## Which of the crystals of space group P6_3mc that contain oxygen has the formation energy we want?

Here we have 13 crystals of space group P6_3mc that contain oxygen, and we look for one with a formation energy of -0.714 eV/atom, within 0.090 eV/atom. The formation energy is calculated for one candidate at a time with PBE in GPAW 26.7.0.

Earlier calculations give us the mean nearest-neighbour distance of every candidate, listed here:

| candidate | mean nearest-neighbour distance (Å) |
|---|---|
| MgZn2O3 | 1.9969 |
| ZnO | 1.9998 |
| Mg6SiO8 | 1.8370 |
| MgO | 1.9944 |
| SiSn6O8 | 1.9569 |
| ScAlCO | 1.9669 |
| AlTlCO | 2.0191 |
| SiGe6O8 | 1.8453 |
| TiSiO4 | 1.6693 |
| HfSiO4 | 1.6928 |
| SiGeO4 | 1.6450 |
| AlGaCO | 1.9476 |
| AlInCO | 1.9955 |

For crystals of space group P6_3mc that contain oxygen, a larger mean nearest-neighbour distance mostly goes with a higher formation energy, as earlier results show. That helps us decide which candidate to try.

First we calculate AlTlCO and get a formation energy of -0.148 eV/atom. That is too high, so next we try a crystal with a smaller mean nearest-neighbour distance: AlGaCO, whose mean nearest-neighbour distance is 1.9476 Å. It gives -0.733 eV/atom. The result for AlGaCO is -0.733 eV/atom, which meets the target. We can stop here, after two runs.